### Matching a target Fermi velocity within crystals of space group P-6m2 that contain nitrogen

Which of 9 crystals of space group P-6m2 that contain nitrogen has a Fermi velocity of 2.57 ×10⁵ m/s, within 0.09 ×10⁵ m/s? The Fermi velocity is calculated for one candidate at a time with PBE in GPAW 26.7.0. All structures used here had previously been relaxed with PBEsol.

Below, each candidate is listed with its mean atomic mass, which is known beforehand.

| candidate | mean atomic mass (u) |
|---|---|
| HfWN2 | 97.59 |
| TiCrN2 | 31.97 |
| TiNbN2 | 42.20 |
| TiWN2 | 64.93 |
| ZrMoN2 | 53.80 |
| HfMoN2 | 75.61 |
| HfVN2 | 64.36 |
| TiMoN2 | 42.96 |
| TaNbN2 | 75.47 |

In earlier results for crystals of space group P-6m2 that contain nitrogen, mean atomic mass and Fermi velocity have mostly risen together, a higher mean atomic mass going with a higher Fermi velocity. This helps decide which candidate to try.

First, TiNbN2 is calculated. Its Fermi velocity is 2.41 ×10⁵ m/s.

The result is below the target. The next candidate, TiMoN2, has a higher mean atomic mass of 42.96 u and gives 2.07 ×10⁵ m/s.

The result for TiMoN2 moved away from the target, against the rule of thumb, so the mean atomic mass is not all that counts. The search continues. To bring the value up, a crystal with a higher mean atomic mass is chosen: ZrMoN2, at 53.80 u. It gives 2.62 ×10⁵ m/s.

With this result the target is met, and the search among the crystals is complete.